Matching a wanted formation energy within crystals that contain nitrogen

The aim is to find which of 14 crystals that contain nitrogen has a formation energy of -1.329 eV/atom to within 0.070 eV/atom. Candidates are taken one at a time and calculated with LDA in CP2K 2026.2.

We start from results that are already available. Earlier calculations give the following values of volume per atom for the candidates.

```
candidate,volume per atom (Å³)
ScAlN2 (P-6m2),11.3
Al6As4PN (Pm),19.4
MgSnN2 (P3m1),13.7
YScGaInN4 (P2/m),11.7
Sc2GaN3 (P-3m1),10.3
Al2PN (R3m),14.6
Sc6InBiN8 (C2/m),11.7
AlGa2As2N (P3m1),18.0
AlInBN3 (P3m1),10.3
Cd3SiGe2N6 (C2/m),10.4
GaBSbN (R3m),14.7
ScGaN2 (P4/mmm),10.2
Ga5AsP3N (R3m),18.5
Ti5CN4 (C2/m),9.2
```

For crystals that contain nitrogen, earlier calculations show that the formation energy is mostly higher where the volume per atom is larger. We made use of this trend when choosing candidates.

The first candidate is YScGaInN4, and its formation energy comes out as -1.125 eV/atom. Since the value is too high, the next choice is Cd3SiGe2N6, with a smaller volume per atom of 10.4 Å³. Its result is -0.110 eV/atom. Cd3SiGe2N6 did not behave as the rule of thumb predicts, so the volume per atom is not all that counts. The search continues from here. To bring the value down, we take Ti5CN4, which has a smaller volume per atom (9.2 Å³). This gives -2.023 eV/atom. The next candidate is chosen with a straight line through the last two results, which meets the target at a volume per atom of about 9.6 Å³. This is closest to ScGaN2 (10.2 Å³), which gives -1.290 eV/atom. This crystal therefore meets the requirement, which completes the search after four runs.